We want to find the biaxial strain in the (001) plane at which TiRu (CsCl type) has a maximum zone-centre phonon frequency without LO shift of 223 cm⁻¹, to within 1 cm⁻¹. The calculations are done with PET-OMAD-S in UPET. No settings other than -2.4, -1.6, -0.8 and 0 % can be used for a run.

At 0 %, the first calculation gives 215 cm⁻¹. The first run used a setting at one end of the available range, and its result came out too low. Only settings on one side are left to try, so the next run uses -1.6 %. It gives 229 cm⁻¹. A straight line through the two latest points gives about -0.91 %. We run the nearest available setting, -0.8 %, and get 223 cm⁻¹. That is close enough to the target, and no further run is needed.